The question is which of 10 crystals that contain bismuth reaches a maximum zone-centre phonon frequency without LO shift of 126.81 cm⁻¹, with a tolerance of 20.00 cm⁻¹. rev-vdW-DF2 calculations in VASP test one candidate at a time. The table lists the volume per atom for each candidate, taken from earlier calculations.

| candidate | volume per atom (Å³) |
|---|---|
| Bi2O3 (Fd-3m) | 17.80 |
| BiSbS3 (R3m) | 25.18 |
| Bi2SeO2 (R3m) | 20.13 |
| BiTeCl (P6_3mc) | 33.00 |
| LiBiO2 (P4mm) | 14.12 |
| Ag2PbBiI (P3m1) | 31.09 |
| Bi2S3 (R-3m) | 26.07 |
| CdSnBiSb (Pmm2) | 28.61 |
| NbPb2BiO6 (Pmm2) | 16.98 |
| CuBiO2 (Pma2) | 16.66 |

Earlier results for crystals that contain bismuth show that those with a larger volume per atom mostly have a lower maximum zone-centre phonon frequency without LO shift, and this guides the choice.

The first calculation, for Bi2S3, gives 258.12 cm⁻¹.

The result is too high. Next is Ag2PbBiI, whose volume per atom is larger at 31.09 Å³, and it gives 127.81 cm⁻¹.

Its result matches the target of 126.81 cm⁻¹ within the tolerance, and the search stops after two runs.